Goal: find which of 10 crystals of space group I4/m has a refractive index of 2.32, within 0.03. We calculate the refractive index one candidate at a time with PBEsol in VASP 6.6.1. The band gaps of the candidates come from earlier calculations and are listed below.

| candidate | band gap (eV) |
|---|---|
| In2TeS4 | 1.41 |
| Ca2ZnMoO6 | 2.15 |
| Sr2CaMoO6 | 2.31 |
| Sr2NbBiO6 | 2.11 |
| Mg4ZnO5 | 3.24 |
| Sr2ZrTiO6 | 2.67 |
| Sr2ZrHfO6 | 3.85 |
| Sc4GaN5 | 0.48 |
| Sr2TaAlO6 | 3.59 |
| Ba2CaWO6 | 2.90 |

For crystals of space group I4/m, earlier results link a larger band gap to a lower refractive index in most cases. That guides which candidate comes next.

Sc4GaN5 goes first, with a refractive index of 3.28.

That is too high, so we move to a crystal with a larger band gap: Ba2CaWO6, at 2.90 eV. It gives 2.14.

A straight line through the last two results puts the target at a band gap of about 2.52 eV. Of the candidates left, Sr2ZrTiO6 comes nearest (2.67 eV) and gives 2.32.

The result meets the target of 2.32, so this crystal is the answer.